We look for the thickness of a film with (110) faces that gives PbTe (rock salt) a band gap of 1.24 eV, within 0.02 eV, using HSE06@PBE calculations in GPAW 26.7.0. Before these calculations, the crystal structures were relaxed with PBE. The available runs cover 4.6, 9.3, 13.9 and 18.6 Å and nothing in between.

At 9.3 Å, the first calculation yields 1.41 eV. The result lies above the target, and one run cannot tell whether to raise or lower the setting. A second run at 18.6 Å probes this and gives 1.23 eV. This result falls inside the tolerance, and the search stops here.